Finding the share of S replaced by Se that gives ZnS (zinc blende) a chosen static permittivity

The question here is at which share of S replaced by Se the static permittivity of ZnS (zinc blende) reaches 9.5, within 0.1. I answered it with PBE calculations in VASP. We were limited to runs at 0, 25, 50 and 75 %.

A first run is made at 25 %. It gives 9.8. The result is above the target. With only one run, the direction is not yet known. A second run at 50 % gives 10.1. The direction of the last step was wrong. A run on the other side, at 0 %, gives 9.5. This value is close enough to 9.5. No further runs are needed.

The runs described so far are listed below. The first run is at the top.

```
share replaced (%)	static relative permittivity
25	9.8
50	10.1
0	9.5
```